The search covers 8 crystals of space group P1 that contain sulfur. The target is a formation energy of −0.5334 eV/atom with a tolerance of 0.0070 eV/atom, and each candidate is calculated singly with r2SCAN+rVV10 in VASP. The starting point is the volume per atom of each candidate, taken from earlier calculations. The table lists them.

| candidate | volume per atom (Å³) |
|---|---|
| Ge2SeS | 22.39 |
| Sn8Se7S | 26.92 |
| Sn8Se5S3 | 26.33 |
| Re2S4Cl5 | 25.83 |
| W3Te4S2 | 23.78 |
| Sn4SeS3 | 25.37 |
| Ge4Sn4Se7S | 25.18 |
| Ge4Sn4SeS7 | 23.19 |

In crystals of space group P1 that contain sulfur, the formation energy and the volume per atom have mostly varied in opposite directions in earlier results. The search relies on this tendency when choosing candidates. First, Re2S4Cl5 is examined. Its formation energy is −0.5595 eV/atom. Since the result is too low, a candidate with a smaller volume per atom is chosen. Sn4SeS3 has a volume per atom of 25.37 Å³ and gives −0.5308 eV/atom. This is the crystal that was looked for. No further candidate needs to be examined.